The question is at which share of Bi replaced by Ga the density of AlBi3O6 (R3) reaches 8.795 g/cm³, within 0.040 g/cm³. I answered it with PBEsol calculations in VASP 6.6.1. The calculations can only be done at 0, 33.3, 50, 83.3 and 100 %. Any answer has to come from that set.

First run: 50 %, giving 7.218 g/cm³. That's too low, and from one run there's no telling which way to go, so the second run is at 100 %. It gives 5.850 g/cm³. That went the wrong way, so the next setting is 0 %, on the opposite side. It comes out at 8.904 g/cm³. The results at 0 % and 50 % bracket the target. Running at 33.3 %, between the two, gives 8.807 g/cm³. This one is inside the tolerance, which ends the search.